This section describes a search for the biaxial strain in the (001) plane at which the calculated volume per atom of SiGeO4 (C2) equals 16.816 Å³ within 0.040 Å³. All runs used MACE-MPA-0 as implemented in MACE. Runs are available at 0, +0.8, +1.6 and +2.4 % and at no other settings.

At +1.6 %, the calculated value is 17.032 Å³.

Given that stretching a crystal usually gives it more volume, and that the value found so far is too high, the search continues at +0.8 %. The result there is 16.788 Å³.

This lies within the tolerance, and the search ends here.